Selection among crystals of space group Fd-3m that contain oxygen by lattice parameter a

We sought, among 9 crystals of space group Fd-3m that contain oxygen, one with a lattice parameter a of 10.6389 Å, within 0.1000 Å. The lattice parameter a was calculated for one candidate at a time, using r2SCAN in GPAW 26.7.0. Each candidate's mean atomic mass, known in advance, appears in the table below.

| candidate | mean atomic mass (u) |
|---|---|
| RbAlO2 | 36.1 |
| KAlO2 | 24.5 |
| La2Ti2O7 | 44.1 |
| Cu2O | 47.7 |
| Ru2Bi2O7 | 66.6 |
| CsAlO2 | 48.0 |
| SnO2 | 50.2 |
| Sn2Bi2O7 | 69.8 |
| AlTlO2 | 65.8 |

Among crystals of space group Fd-3m that contain oxygen, a higher mean atomic mass has mostly gone with a larger lattice parameter a in earlier results. The search was guided by this relation. We began with RbAlO2, whose lattice parameter a comes out as 8.0514 Å. Being too low, the value calls for a higher mean atomic mass. For Sn2Bi2O7, with 69.8 u, the result is 10.6172 Å. Accordingly, this is the crystal being sought, found after two runs.